The aim is to find the biaxial strain in the (001) plane that brings the mean nearest-neighbour distance of TaNbP2 (Imm2) to 2.5281 Å within 0.0008 Å, using PBEsol calculations performed in GPAW. The available runs are restricted to the settings 0, +1, +2 and +3 %.

The initial run is made at 0 % and gives 2.5145 Å. As the current value is too low and stretching a crystal usually moves its atoms apart, the search moves to +1 %. The result there is 2.5204 Å. The last two results, joined by a straight line, reach the target at roughly +2.3 %. At +2 %, the nearest available setting, the result is 2.5263 Å. The last change went the right way but fell short, so the next run is made further on, at +3 %. It gives 2.5302 Å. The results for +2 % and +3 % enclose the target of 2.5281 Å, but both miss it by more than the tolerance, and no other setting lies between them. The best available result is 2.5263 Å, for +2 %. A linear estimate puts the target at about +2.5 %.